The share of Sb replaced by As at which GaInSb2 (R3m) attains a prescribed volume per atom

We determine the share of Sb replaced by As for which the volume per atom of GaInSb2 (R3m) comes to 31.942 Å³, within 0.300 Å³, by a sequence of calculations with PET-MAD-S 1.6 in UPET. At settings other than 0, 16.7, 66.7, 83.3 and 100 %, no runs could be done.

A first run is made at 100 %. It gives 25.656 Å³. Since the search began at an end of the range and the result there is too low, only one side of the range is left to examine. The calculation at 83.3 % gives 26.593 Å³. The last step went in the right direction but not far enough. The next run is at 66.7 %, further along, and gives 27.613 Å³.

The direction was correct, the step too small. Continuing to 16.7 % gives 30.809 Å³. Since the result moved toward the target without reaching it, the next run is made further on, at 0 %. It yields 31.998 Å³. This lies within the tolerance, and the search ends after five runs.